Which of 11 crystals of space group Fm-3m has a minimum direct gap of 1.59 eV, within 0.06 eV? Candidates are calculated one by one, using LDA in ABINIT 10.8.3. The geometries used here are those obtained from an earlier relaxation with PBE. The following table gives the known mean atomic mass for every candidate.

| candidate | mean atomic mass (u) |
|---|---|
| ScTaPb2O6 | 74 |
| Cs2PtI6 | 136 |
| Sr2ZnMoO6 | 43 |
| Ca2SbPO6 | 33 |
| Sr2ZrTiO6 | 41 |
| Ca2ZrTiO6 | 32 |
| Cs2TeI6 | 128 |
| Ba2ZrTiO6 | 51 |
| TaPb2BiO6 | 90 |
| ZrTiGe2O6 | 38 |
| Cs2HfI6 | 134 |

Earlier results for crystals of space group Fm-3m show that those with a higher mean atomic mass mostly have a smaller minimum direct gap. This guides the choice of candidates.

The first candidate is Ca2ZrTiO6, with a minimum direct gap of 2.38 eV. The value exceeds the target. We therefore moved to ScTaPb2O6, whose mean atomic mass is higher at 74 u, and obtained 2.48 eV. ScTaPb2O6 went the wrong way, against the expected trend. Evidently the mean atomic mass does not decide the matter alone. Since the value is too high, the search moves to a higher mean atomic mass and takes Cs2TeI6 (128 u), which yields 1.59 eV. That matches the target of 1.59 eV, so this is the crystal being looked for.